# Screening of films with (110) faces for a target electron affinity

Which of 9 films with (110) faces has an electron affinity of 3.976 eV, within 0.100 eV? Candidates are calculated one after another with PBE+D3(BJ), run in SIESTA 5.4.2. A separate PBEsol relaxation preceded these calculations. Known band gap of the candidates, from previous calculations:

| candidate | crystal structure | film | band gap (eV) |
|---|---|---|---|
| In2AsP(110) | I-42d | 6.3 Å | 0.51 |
| In5Sb3As2(110) | – | 12 Å, As at the surface | 0.55 |
| C(110) | diamond | 7.5 Å, H-capped | 3.01 |
| In5Sb3P2(110) | – | 12 Å, P at the surface | 0.40 |
| MgCdSe2(110) | I-42d | 10.6 Å | 2.17 |
| InSb(110) | – | 12 Å, Sb at the surface | 0.70 |
| In5Bi2Sb3(110) | – | 12 Å, Bi at the surface | 0.60 |
| KNaSe(110) | half-Heusler | 10.3 Å | 2.08 |
| GaAlN2(110) | P4/mmm | 12.4 Å | 0.91 |

Among films with (110) faces, a larger band gap has mostly gone with a smaller electron affinity in earlier results. The choice is guided by this.

1. For In2AsP(110), taken first, the electron affinity is 4.454 eV.
2. The value lies above the target. A larger band gap is therefore sought, and GaAlN2(110), at 0.91 eV, gives 3.402 eV.
3. A linear estimate from the last two results places the target near a band gap of 0.69 eV. The closest remaining candidate, InSb(110) at 0.70 eV, gives 3.697 eV.
4. A straight line through the last two points meets the target at a band gap of about 0.50 eV. In5Sb3As2(110) is taken as nearest, at 0.55 eV, and gives 3.998 eV.

This crystal is the one sought, and the search ends.